### Screening of crystals that contain hafnium for a given elastic constant C33

This search aims to identify, among 10 crystals that contain hafnium, one whose elastic constant C33 equals 322.6 GPa within 10.0 GPa. The elastic constant C33 of each candidate is computed individually with PET-OMat-S in UPET. Earlier calculations provide the formation energy for every candidate. These values are given in the following table.

| candidate | structure | formation energy (eV/atom) |
|---|---|---|
| Li3Hf2Ir3B | R3m | −0.460 |
| Hf2Ti4C5 | R-3m | −0.704 |
| SrHfSb2Te2 | P4mm | −0.731 |
| HfBrCl | P4/nmm | −0.758 |
| Hf3C2N | I4/mmm | −1.333 |
| HfTa2Nb2N5 | R3m | −1.097 |
| Hf2CrWN2 | P4mm | −1.144 |
| HfTi2N3 | I4/mmm | −1.783 |
| Hf2Ti2C3N | R-3m | −1.167 |
| ZrHfVN3 | P3m1 | −1.524 |

Earlier results for crystals that contain hafnium show that those with a higher formation energy mostly have a lower elastic constant C33. This guides the choice of candidates.

The first crystal taken up is HfBrCl, and its elastic constant C33 is found to be 172.7 GPa.

The result lies below the target. Moving to a lower formation energy, the next candidate is Hf2Ti2C3N (−1.167 eV/atom), which gives 450.2 GPa.

On a linear estimate from the last two results, the target corresponds to a formation energy of about −0.979 eV/atom. The nearest remaining candidate is HfTa2Nb2N5, with −1.097 eV/atom. It gives 320.4 GPa.

The calculation for HfTa2Nb2N5 gives 320.4 GPa, which meets the target of 322.6 GPa. In total, three runs were required.